Finding the share of C replaced by Ge that gives SiC (wurtzite) the wanted mean nearest-neighbour distance

Here the target is a mean nearest-neighbour distance of 1.89 Å for SiC (wurtzite), within 0.03 Å, and the quantity we vary is the share of C replaced by Ge. Calculations are done with PBE in the unnamed plane-wave code. Keep in mind that calculations are available only at 0, 25, 50, 75 and 100 %, so the answer has to be one of these settings.

The calculation at 100 % comes out at 2.42 Å. Result of the first run, at an extreme setting: too high. Settings on one side are therefore excluded, and 75 % is run next. It gives 2.23 Å. Fitting a straight line to the last two results suggests 30 %. Rounding to the nearest available setting, we run 25 % and get 1.96 Å. Continuing in the same direction to 0 %, we find 1.89 Å. The result lies within the tolerance, and we are done.